# The search for a specified elastic constant C33 among crystals of space group R3m that contain bromine

Using PET-OMat-S+D3(BJ) in UPET, we calculate the elastic constant C33 of one candidate after another from 10 crystals of space group R3m that contain bromine until one comes within 1.0 GPa of 42.1 GPa.

Previous calculations provide the formation energy of each candidate, and the table below gathers them together.

| candidate | formation energy (eV/atom) |
|---|---|
| Mg2AsBr | -0.7578 |
| Zr2BrN2Cl | -1.9798 |
| ZnCdBrN | -0.1416 |
| Hg2BrN | 0.3769 |
| Cd2AsBr | -0.3316 |
| CdHgAsBr | -0.2330 |
| Mg2PBr | -0.8015 |
| Zn2PBr | -0.4237 |
| Ti2BrN2Cl | -1.6109 |
| Hf2BrN2Cl | -2.0205 |

Earlier results for crystals of space group R3m that contain bromine show that those with a higher formation energy mostly have a higher elastic constant C33. This guides the choice of the next candidate.

For the first candidate, Mg2AsBr, the elastic constant C33 comes out at 33.0 GPa.

As the result lies below the target, the next choice is Zn2PBr, with a higher formation energy of -0.4237 eV/atom. It gives 41.8 GPa.

This crystal meets the requirement, and the search is complete.